## The effective electron mass of crystals of space group Fm-3m that contain iodine: selecting a candidate with a desired value

The search covers 11 crystals of space group Fm-3m that contain iodine, of which one with an effective electron mass of 0.33 mₑ, to within 0.01 mₑ, is required. Each candidate is calculated individually with PBEsol in VASP. The band gap of each candidate is known from earlier calculations and is listed below.

<table>
<tr><th>candidate</th><th>band gap (eV)</th></tr>
<tr><td>K2LuAgI6</td><td>2.0</td></tr>
<tr><td>RbPb2IO6</td><td>2.0</td></tr>
<tr><td>Cs2GePbI6</td><td>0.7</td></tr>
<tr><td>Rb2LuAgI6</td><td>2.0</td></tr>
<tr><td>K3LaI6</td><td>3.2</td></tr>
<tr><td>NaSr2IO6</td><td>2.6</td></tr>
<tr><td>K2LiSbI6</td><td>1.6</td></tr>
<tr><td>Cs2LuAgI6</td><td>2.0</td></tr>
<tr><td>Na6I3N</td><td>0.6</td></tr>
<tr><td>Na2LuAgI6</td><td>1.9</td></tr>
<tr><td>Cs2CdPbI6</td><td>1.0</td></tr>
</table>

For crystals of space group Fm-3m that contain iodine, earlier results suggest that a larger band gap usually accompanies a larger effective electron mass, and the candidates are chosen with this in mind.

NaSr2IO6 is calculated first and gives 0.47 mₑ. To lower the result, the search moves to a smaller band gap, selecting K2LiSbI6 (1.6 eV). The value obtained is 0.33 mₑ. With this value, the crystal meets the target of 0.33 mₑ and the search is complete after two runs.